Calculations with PET-OMat-S in UPET are used to find the share of Ge replaced by C at which Si3Ge5Sn2 (C2) has a lattice parameter a of 12.870 Å, within 0.020 Å. The set of permitted settings is limited to 0, 6.67, 10 and 20 %.

The search starts at 20 %, where the result is 12.575 Å.
Only settings on one side of the first run remain, since that run sat at the end of the range and fell below the target. Running 6.67 % gives 12.865 Å.
This is within the tolerance of the target, and the search ends after two runs.